# Searching crystals of space group C2/m for a target minimum direct gap

We search 8 crystals of space group C2/m for a minimum direct gap of 1.97 eV, allowing 0.09 eV. One candidate at a time is calculated with HSEsol in VASP. All calculations start from structures that had been relaxed with r2SCAN.

Known values of the mean atomic mass for the candidates are listed here.

\begin{tabular}{lr}
\hline
candidate & mean atomic mass (u) \\
\hline
GeSn4PbTe6 & 126.69 \\
Hf2SiGeO8 & 48.81 \\
Ti2SiGeO8 & 27.04 \\
Pb3Te2Se & 159.30 \\
Zr2SiGeO8 & 34.26 \\
Na2TaO3 & 45.82 \\
TiPt2SnS8 & 67.77 \\
Ge3Te2Se & 92.01 \\
\hline
\end{tabular}

Earlier results for crystals of space group C2/m show that those with a higher mean atomic mass mostly have a smaller minimum direct gap. This guides the choice of the next candidate. The first candidate is TiPt2SnS8, with a minimum direct gap of 1.41 eV. This is too low, so the next candidate has a lower mean atomic mass: Na2TaO3, at 45.82 u. It gives 2.01 eV. That meets the tolerance. The search ends here after two runs.